Among 12 crystals of space group R3m, a crystal with a minimum direct gap of 2.07 eV ± 0.06 eV is sought. Candidates are calculated one after another using the unnamed plane-wave code at the HSE06 level. The crystal structures used here had previously been relaxed with PBE+D3(BJ).

The mean atomic mass is known for all candidates, as shown in the table.

| candidate | mean atomic mass (u) |
|---|---|
| MoTeSe | 100.84 |
| CaMg2HgO4 | 44.16 |
| Bi4Te3S3 | 131.49 |
| Bi2TeSeS | 131.32 |
| TaSbC2 | 81.68 |
| ScBiTe2Se | 117.62 |
| KYI2F2 | 69.97 |
| BiSbTe2Se | 132.98 |
| InSe | 96.90 |
| Al2TeSe | 65.13 |
| Sb2TeSeS | 96.43 |
| La4Te3S3 | 103.46 |

For crystals of space group R3m, earlier results indicate that the minimum direct gap is mostly smaller where the mean atomic mass is higher. The candidates are chosen on this basis.

1. Starting with ScBiTe2Se, a value of 0.95 eV was obtained.
2. To bring the value up, the next pick had a lower mean atomic mass. It was Al2TeSe, whose mean atomic mass was 65.13 u, and the result was 2.06 eV.

The result lies within the tolerance, and the crystal is taken as the one that was looked for.